This memo describes a search for the biaxial strain in the (0001) plane at which AlGaIn2O6 (R3) has a mean nearest-neighbour distance of 1.9813 Å, with a tolerance of 0.0020 Å. The calculations use PBE in VASP 6.6.1. Calculations are available only at the following settings: -1.6, -0.8, 0, +0.8 and +1.6 %.

An initial run is made at 0 % and gives 1.9959 Å. With the result too high, the next setting is chosen on the side indicated by physics: stretching a crystal usually moves its atoms apart. The run at -1.6 % returns 1.9814 Å. The result agrees with the target of 1.9813 Å within the tolerance, so no further runs are needed.